The task is to find the biaxial strain in the (0001) plane that brings the volume per atom of TiCoNiSi3 (R3m) to 13.71 Å³, within 0.03 Å³. Each run is a calculation with PBE in VASP. The choice of setting is limited. A run can be made at -2, -1, 0, +1 and +2 % only.

The search starts at 0 %, which gives 13.86 Å³. The current value is too high. We recall that stretching a crystal usually gives it more volume. This points to -2 % as the next setting, and the calculation gives 13.55 Å³. Drawing a straight line through the last two points, we expect the target near -1.0 %. The run at -1 %, the nearest setting, gives 13.71 Å³. This is within the tolerance. No further run is needed.